The aim is to find the share of Ge replaced by Sb at which the lattice parameter c of Ge3C (C2/m) reaches 6.211 Å, within 0.005 Å. Calculations with PBE in the unnamed plane-wave code are used to answer this. Runs can be performed at 0, 3.33, 8.33 and 16.67 %, and at no settings in between.

The first run, at 16.67 %, gives 6.292 Å. The opening run sat at one end of the available settings, and the value it produced was too high. The remaining candidates all lie on one side, so 8.33 % comes next. Its result is 6.239 Å. From the last two runs, a linear estimate puts the target at about 3.9 %. The closest setting available is 3.33 %, and there the result is 6.208 Å. This is within the tolerance of the target, so the search ends here.